The task is to identify which of 13 crystals of space group R3m has a minimum direct gap of 1.43 eV, within 0.09 eV. The minimum direct gap is calculated for one candidate at a time with r2SCAN in VASP. Values of the formation energy from earlier calculations are available for all candidates and are tabulated below.

```
candidate       formation energy (eV/atom)
KScPBr                              −1.514
Mg5Te3Se2                           −1.196
ZnSnAsP                             −0.229
RbScPBr                             −1.485
Al4Ga3As6N                          −0.461
CdPbTe2                             −0.399
Cs3RbLi2In2I12                      −1.394
Zn3Hg2Se4S                          −0.583
Tl3AsO3                             −0.955
Cs2SnI3Br3                          −1.393
Mg2Zn3Se4S                          −1.119
MgZnCd2S4                           −1.034
MgZnCd3Te5                          −0.649
```

Among crystals of space group R3m, a higher formation energy has in earlier results mostly gone with a smaller minimum direct gap. The choice of candidates is guided accordingly. The initial candidate is Cs2SnI3Br3, which gives 0.95 eV. Since the result falls short of the target, the next candidate should have a lower formation energy. This is RbScPBr (−1.485 eV/atom), which gives 2.46 eV. Using a linear estimate from the last two results, the target corresponds to a formation energy of about −1.422 eV/atom. Cs3RbLi2In2I12 is closest with −1.394 eV/atom, and its calculation yields 1.46 eV. The search is therefore complete, with this crystal as the result after three runs.